In this example we search 13 films with (100) faces that contain arsenic for one with an electron affinity of 4.7 eV, within 0.1 eV. Each candidate's electron affinity is calculated in turn with PBE in GPAW. These calculations start from crystal structures that had been relaxed with another method, namely PBEsol. Earlier calculations give the band gap for every candidate, as shown here.

| candidate | crystal structure | film | band gap (eV) |
|---|---|---|---|
| Ga3As2P(100) | Imm2 | 5.9 Å | 0.28 |
| Ga5As3P2(100) | Imm2 | 3.9 Å | 1.74 |
| GaIn2As3(100) | I-4m2 | 8.4 Å | 0.87 |
| Al2GaAs2P(100) | Imm2 | 4.0 Å | 1.87 |
| Al3SbAs2(100) | Imm2 | 10.3 Å | 0.66 |
| Al2GaAsP2(100) | Imm2 | 11.7 Å | 1.13 |
| AlIn2As3(100) | I-4m2 | 8.4 Å | 1.03 |
| Al2InAsP2(100) | Imm2 | 8.0 Å | 1.33 |
| Ga3Sb2As(100) | I-4m2 | 10.6 Å | 0.45 |
| Al4GaAs5(100) | Imm2 | 8.0 Å | 1.13 |
| In3AsPN(100) | Imm2 | 4.0 Å | 0.46 |
| AlGaInAs3(100) | Imm2 | 6.2 Å | 0.18 |
| BAsO4(100) | I-4 | 4.5 Å | 2.84 |

A helpful pattern from earlier results on films with (100) faces that contain arsenic is that a larger band gap usually comes with a smaller electron affinity. We follow it when choosing.

We begin with Al2InAsP2(100), which gives an electron affinity of 4.0 eV.

We are below the target, so we go to AlGaInAs3(100), whose band gap is smaller at 0.18 eV. This gives 4.7 eV.

That is close enough to the target of 4.7 eV, so the search ends with this crystal.